Among 15 films that contain oxygen, we looked for one with an ionisation energy of 6.811 eV, allowing 0.100 eV, and evaluated the candidates one by one with PBEsol in the unnamed code.

Earlier calculations give the mean nearest-neighbour distance of each candidate, listed below.

```
candidate       crystal structure    film  mean nearest-neighbour distance (Å)
Gd2SeO2(10-11)              P-3m1  12.0 Å                                2.337
BiVO4(101)                 I4_1/a   9.3 Å                                1.795
NbAlO4(100)                  P2_1  14.6 Å                                1.877
TiO2(110)                I4_1/amd   6.7 Å                                1.840
In2O3(010)                   Pbcn   5.5 Å                                2.082
MgNiO3(0001)                  R-3  13.5 Å                                1.881
LaTaO4(010)                  P2/c   5.7 Å                                1.962
YAlO3(11-20)                 R-3c   7.9 Å                                1.928
Sc2Si2O7(110)                C2/m   5.1 Å                                1.706
Y2O3(100)                    C2/m  18.2 Å                                2.213
SiO2(100)                  Pna2_1  12.7 Å                                1.588
CaSnO3(11-20)                 R-3   5.5 Å                                2.056
In4Te3O3(010)                  Cm   6.3 Å                                2.293
Mg4ZnO5(010)                 Immm   4.2 Å                                2.104
MoO2(111)                fluorite   8.5 Å                                2.096
```

Among films that contain oxygen, a larger mean nearest-neighbour distance has mostly gone with a lower ionisation energy in earlier results, and this guides which candidate to try. For MgNiO3(0001), the first candidate, the ionisation energy is 7.068 eV. This is too high, so we turned to a crystal with a larger mean nearest-neighbour distance: LaTaO4(010), whose mean nearest-neighbour distance is 1.962 Å, gives 6.849 eV. That is close enough to the target, 6.811 eV, and the search ends with this crystal after two runs.